The task was to determine the pressure that brings the effective hole mass of Ta3VO10 (Pm) to 2.116 mₑ within 0.030 mₑ. I used r2SCAN in GPAW for this. The calculations can only be carried out at 0, 5, 15 and 20 GPa, so the answer is limited to these settings.

I began at 0 GPa, which gave 2.980 mₑ. With the extreme setting of the first run giving too high a result, every remaining candidate lay on a single side of it. Of these, 15 GPa was tried next, and the calculation returned 2.129 mₑ. With this result the target is met within the tolerance, after two runs.